## Reaching a target lattice parameter a in LiCd (R-3m) by adjusting the share of Cd replaced by In

The question here is at which share of Cd replaced by In the lattice parameter a of LiCd (R-3m) reaches 3.0337 Å, within 0.0030 Å. We answer it with PET-OMAD-S calculations in UPET. The available settings are limited to 0, 6.25, 12.5 and 25 %.

At 0 %, the first calculation yields 2.9966 Å. The value from the first run, made at one end of the range of settings, is too low. The remaining candidates all lie on one side of it. Taking 6.25 % next, we get 3.0170 Å.

A linear estimate from the last two runs points to about 11.4 %. The nearest setting we can use is 12.5 %, and it gives 3.0340 Å. This is close enough to the target, and no further runs are needed.